# Screening of crystals that contain tellurium for a target minimum direct gap

We sought, among 12 crystals that contain tellurium, a crystal with a minimum direct gap of 1.806 eV, within 0.090 eV. The minimum direct gap was calculated for one candidate at a time with HSE06@PBE in GPAW. The structures employed here were taken from earlier relaxations performed with PBEsol. The candidates and their known mean atomic mass are as follows.

<table>
<tr><th>candidate</th><th>mean atomic mass (u)</th></tr>
<tr><td>Be4Te3Se (P-4m2)</td><td>62.2</td></tr>
<tr><td>ZnTe (P6_422)</td><td>96.5</td></tr>
<tr><td>Bi3SbTe3S3 (Cm)</td><td>122.8</td></tr>
<tr><td>Zn6WTeN8 (Pm)</td><td>51.0</td></tr>
<tr><td>OsSnTe (Pmn2_1)</td><td>145.5</td></tr>
<tr><td>ZnTe (wurtzite)</td><td>96.5</td></tr>
<tr><td>CsTeCN (Pnma)</td><td>71.6</td></tr>
<tr><td>Zn2CdHgTe4 (I-4)</td><td>119.3</td></tr>
<tr><td>Mg3PbTe2Se2 (Cm)</td><td>86.7</td></tr>
<tr><td>Zn6Te3Se2S (Pm)</td><td>80.4</td></tr>
<tr><td>CaTe (rock salt)</td><td>83.8</td></tr>
<tr><td>BeCd2HgTe4 (Pmm2)</td><td>118.1</td></tr>
</table>

The choice of the next candidate draws on earlier results for crystals that contain tellurium, in which a higher mean atomic mass was mostly accompanied by a smaller minimum direct gap.

The first candidate is Zn2CdHgTe4, for which the minimum direct gap comes out at 1.348 eV.

The result is under the target, so we moved to ZnTe (P6_422), a crystal with a lower mean atomic mass (96.5 u). Its value is 1.280 eV.

For ZnTe (P6_422), the value departs from the target instead of approaching it. The mean atomic mass alone therefore does not account for the trend. As the result falls short of the target, we turned to Zn6Te3Se2S, whose mean atomic mass is lower (80.4 u). The calculated value is 1.857 eV.

This crystal is therefore the one sought, and the search ends here.